Finding the right biaxial strain in the (001) plane for the mean nearest-neighbour distance of ZrHf3O8 (P-4m2)

Our aim was to tune the biaxial strain in the (001) plane until the mean nearest-neighbour distance of ZrHf3O8 (P-4m2) came within 0.0020 Å of 2.0430 Å. All runs were done in VASP with PBE. Our choice was restricted to the settings we could actually run, which were -3, -2, -1 and 0 %.

The first run, at 0 %, gives 2.0675 Å.

Our current value is too high. From physics we expect that stretching a crystal usually moves its atoms apart. Following that, we chose -2 %, and it gave 2.0473 Å.

The direction was right but the step too short. At -3 %, further along, the result is 2.0367 Å.

We could not find a setting that hits 2.0430 Å within the tolerance. It sits between the results of the neighbouring settings -3 % and -2 %. Of these, -2 % comes closest with 2.0473 Å. Drawing a straight line between them suggests the target would be reached at about -2.4 %.

All of the runs described so far are summarised in the table below, in the order in which they were made.

```
strain (%)  mean nearest-neighbour distance (Å)
0                                        2.0675
-2                                       2.0473
-3                                       2.0367
```